For LiMgAs (half-Heusler), the aim is a band gap of 1.049 eV, within 0.030 eV, by adjusting the pressure. Each run is calculated with PBEsol in Elk 10.4.9. No settings other than 0, 5, 10 and 20 GPa were accessible to the calculations.

The search starts at 5 GPa, which gives 1.179 eV. Since the value is too high and one run leaves the direction open, the next run is at 20 GPa, giving 0.963 eV. A linear estimate from the last two runs puts the target near 14.0 GPa. The closest setting available is 10 GPa, which gives 1.101 eV. The target of 1.049 eV lies between the results for the neighbouring settings 10 GPa and 20 GPa, yet neither comes within the tolerance. The closer is 10 GPa, with 1.101 eV, and a straight line between the two results reaches the target at about 13.8 GPa.